Which share of Zn replaced by Mg gives ZnS (zinc blende) a longitudinal speed of sound of 5.46 km/s? We accept results within 0.02 km/s. The calculations use VASP with PBEsol. We can only run the calculation at 0, 25, 50, 75 and 100 %. No other settings are available.

The first setting is 50 %. It gives 5.72 km/s. The value is too high. We do not yet know the direction, so a second run is made at 75 %. The result is 5.97 km/s.

A straight line through the last two runs reaches the target at about 24 %. The nearest available setting is 25 %. It gives 5.50 km/s. The last step went the right way, but not far enough. So we go on to 0 %. It gives 5.46 km/s. It is within the tolerance. So four runs were enough to reach the target.

The table below lists all runs in the order they were made.

```
share replaced (%)  longitudinal speed of sound (km/s)
50                                                5.72
75                                                5.97
25                                                5.50
0                                                 5.46
```